At which pressure does the lattice parameter a of Ga3AlAs4 (P-43m) reach 5.6825 Å, within 0.0100 Å? Calculations with PBE in CP2K answer this. The calculations can be done at 0, 2, 4 and 6 GPa only.

We start at 4 GPa. The result is 5.6540 Å.

The value so far is too low. It is known that pressure usually shortens the lattice parameters. The next run therefore used 2 GPa and gave 5.7043 Å.

Between the neighbouring settings 2 GPa and 4 GPa, the result passes the target of 5.6825 Å. Neither result is within the tolerance. The closest value is 5.7043 Å, from 2 GPa. A straight line between the two points meets the target at about 2.9 GPa.